Uniaxial stress of KNbO3 (R3m) as a function of strain along [0001] under uniaxial stress

The strain along [0001] under uniaxial stress at which the uniaxial stress of KNbO3 (R3m) comes to -1.779 GPa, within 0.400 GPa, is sought. Calculations were performed with PBE in Quantum ESPRESSO. No settings other than -2, -1, +1 and +2 % were considered in the calculations.

The value obtained in the first run, at +2 %, is 3.345 GPa.

The next run used -1 %, which gave -1.852 GPa. This setting was chosen on the side indicated by physics, since more stretching needs more tensile stress and the preceding value was too high.

The target -1.779 GPa is thereby reached within the tolerance, and no further runs were made.